For Al2SbAs (P3m1), the biaxial strain in the (0001) plane is varied until the band gap comes to 0.436 eV within 0.007 eV, with each run calculated by PBEsol in GPAW 26.7.0. The available settings are -3, -2, -1 and 0 %, and runs at settings in between are not possible.

The first run, at 0 %, gives 0.330 eV. Too low at the extreme setting means the remaining settings are all on one side. The next run uses −2 % and returns 0.439 eV. Being within the tolerance, this result concludes the search.